The aim is to find, among 14 crystals that contain lead, a crystal whose bulk modulus is 162.6 GPa to within 5.0 GPa. The bulk modulus was computed with MACE-MPA-0 in MACE 0.3.16, one candidate at a time.

The table below gives the volume per atom for each candidate, as obtained in earlier calculations.

<table>
<tr><th>candidate</th><th>structure</th><th>volume per atom (Å³)</th></tr>
<tr><td>Ge5Sn2Pb3</td><td>C2</td><td>30.7</td></tr>
<tr><td>TaPbAsO6</td><td>P312</td><td>14.3</td></tr>
<tr><td>BaAl2PbO6</td><td>P4/mmm</td><td>11.8</td></tr>
<tr><td>NaPbO2</td><td>P4/mmm</td><td>14.1</td></tr>
<tr><td>Pb4Te2SeS</td><td>P4/mmm</td><td>32.4</td></tr>
<tr><td>Si3Ge4Pb</td><td>P-4m2</td><td>23.9</td></tr>
<tr><td>BaPbSO6</td><td>F-43m</td><td>16.8</td></tr>
<tr><td>NbSnPb2O6</td><td>P4/mmm</td><td>14.0</td></tr>
<tr><td>CdPb3Te2Se2</td><td>Cm</td><td>31.1</td></tr>
<tr><td>ZrTaPb2O6</td><td>P4/mmm</td><td>14.3</td></tr>
<tr><td>SnPb3O6</td><td>R-3</td><td>15.1</td></tr>
<tr><td>MgAl4PbO8</td><td>F-43m</td><td>11.0</td></tr>
<tr><td>Ge2SnPb</td><td>P-4m2</td><td>30.3</td></tr>
<tr><td>MgPbO3</td><td>cubic perovskite</td><td>14.6</td></tr>
</table>

Among crystals that contain lead, a larger volume per atom mostly goes with a lower bulk modulus, according to earlier results. This guides which candidate to try next. A first calculation for Si3Ge4Pb gives 57.1 GPa. The result falls short of the target, which points to a crystal with a smaller volume per atom. For MgAl4PbO8, with 11.0 Å³, the value is 159.5 GPa. This meets the target: MgAl4PbO8 gives 159.5 GPa. In total, two runs were made.